Finding the pressure at which Bi2AsSeCl (I-4m2) reaches the wanted lattice parameter c

The question here is at which pressure the lattice parameter c of Bi2AsSeCl (I-4m2) reaches 13.19 Å, within 0.01 Å. I answered it with TPSS calculations in VASP 6.6.1. I should say that runs are possible at 0, 0.5, 1 and 2 GPa and at nothing in between.

The first setting tried was 0.5 GPa, and it gave 13.25 Å.

The value so far is too high. Since pressure usually shortens the lattice parameters, the next setting belongs on the side that corrects this, so I tried 2 GPa, which gives 13.17 Å.

Since the target falls between the results at 0.5 GPa and 2 GPa, I tried 1 GPa, which lies between them. The result was 13.22 Å.

Neither 1 GPa nor 2 GPa gives a result within the tolerance, although they are neighbouring settings and 13.19 Å lies between their results. Of the two, 2 GPa comes closest, at 13.17 Å. Drawing a straight line between the two results puts the target at about 1.60 GPa.